Which of these 10 crystals of four elements has an effective hole mass of 1.1 mₑ, to within 0.1 mₑ? We work through them one at a time with PBEsol in VASP 6.6.1.

The table below lists the minimum direct gap of each candidate, taken from earlier calculations.

| candidate | structure | minimum direct gap (eV) |
|---|---|---|
| Ga2Cu2TeS3 | C2 | 0.6 |
| AlGa2In3P6 | Pm | 1.1 |
| Ga2CdGeN4 | I-4 | 0.9 |
| K2Y2S3O | Pm | 2.2 |
| La4Zr2HfO12 | R-3 | 4.1 |
| LiZr2BiO6 | R3 | 3.1 |
| In4CdP4Se | R3m | 0.4 |
| MgSnAsP | I2_12_12_1 | 0.9 |
| CsCdP3O6 | R3 | 3.3 |
| MgZn3Cd3Se7 | R3m | 0.8 |

Earlier results tell us that for crystals of four elements, the effective hole mass is mostly larger when the minimum direct gap is larger. That guides the choice here. Our first calculation is for MgZn3Cd3Se7: 0.2 mₑ. Since we fell short, we look for a larger minimum direct gap. K2Y2S3O, at 2.2 eV, gives 0.6 mₑ. From the two latest results, a straight line gives a minimum direct gap of roughly 4.0 eV. Among those left, La4Zr2HfO12 is nearest with 4.1 eV, and its result is 1.1 mₑ. That meets the target of 1.1 mₑ within the tolerance, and the search stops here.